Which crystal should we pick? The candidates are 8 crystals that contain vanadium. The goal is an elastic constant C11 of 461.40 GPa, within 10.00 GPa. We compute the elastic constant C11 of each candidate separately, with PET-MAD-S 1.6 in UPET.

From earlier calculations, we have the following values of volume per atom.

| candidate | structure | volume per atom (Å³) |
|---|---|---|
| NaLiTaVO6 | R3 | 10.62 |
| HfVSiN | R3m | 13.18 |
| VMo2N3 | R32 | 9.59 |
| V2N | I4_1/amd | 10.53 |
| TaVAl6 | P4/mmm | 15.02 |
| V2SiAs2S2 | P-6m2 | 17.75 |
| Ta2Nb3VN6 | P3m1 | 10.50 |
| Ta2Nb5VN8 | P3m1 | 12.72 |

Among crystals that contain vanadium, a larger volume per atom mostly goes with a lower elastic constant C11. This guides our choice.

Our first calculation is for Ta2Nb5VN8. It gives 254.85 GPa. To bring the value up, the next candidate has a smaller volume per atom: VMo2N3 (9.59 Å³). The result is 461.91 GPa. So this is the crystal that matches the target of 461.40 GPa. The search ends.